We look for a crystal with a work function of 4.40 eV, give or take 0.03 eV, among 11 films with (11-20) faces that contain tin. Each candidate is calculated in turn with PBEsol in the unnamed plane-wave code.

From earlier calculations, the mean nearest-neighbour distance of each candidate is already known. The values are listed below.

```
candidate,crystal structure,film,mean nearest-neighbour distance (Å)
Th5Sn2Pb3(11-20),–,"9 Å, Sn at the surface",3.28
CuAu2Sn3(11-20),R-3c,11.1 Å,2.66
MnCoSn(11-20),P6_3/mmc,4.3 Å,2.51
GeSn3C2(11-20),P3m1,5.7 Å,2.08
MgSnAs2(11-20),R3m,6.4 Å,2.55
SiSn2Pb(11-20),R3m,4.5 Å,2.76
Mg2PtSn(11-20),P6_3/mmc,11.5 Å,2.68
TiSnSe(11-20),P3m1,8.4 Å,2.56
ZnSnSbAs(11-20),R3m,6.4 Å,2.55
InAuSn(11-20),R-3m,7.0 Å,2.81
Al2Sn(11-20),P6_222,11.2 Å,2.84
```

In films with (11-20) faces that contain tin, as earlier results show, the work function mostly decreases as the mean nearest-neighbour distance becomes larger. This served as our guide in the search. We start with TiSnSe(11-20), which gives 4.46 eV. The result is above the target. We therefore pick CuAu2Sn3(11-20), whose mean nearest-neighbour distance is larger at 2.66 Å, and obtain 4.39 eV. This is the crystal we were looking for, so the search ends here.